**CaTiO3 (cubic perovskite): adjusting pressure to obtain a required lattice parameter a**

This brief records a search for the pressure that brings the lattice parameter a of CaTiO3 (cubic perovskite) to 3.800 Å, to within 0.002 Å, using PET-OMAD-S as implemented in UPET 0.3.1. Results can be obtained at 0, 1.5, 3 and 6 GPa. Intermediate or additional settings are not available.

The search begins at 0 GPa, which gives 3.840 Å.

At this stage the result is too high. It is known that pressure usually shortens the lattice parameters. The search therefore moves to 1.5 GPa, where the value is 3.829 Å.

From the last two runs, a linear estimate puts the target at approximately 5.5 GPa. The nearest setting that can be used is 6 GPa, which gives 3.800 Å.

With this result inside the tolerance, the search stops.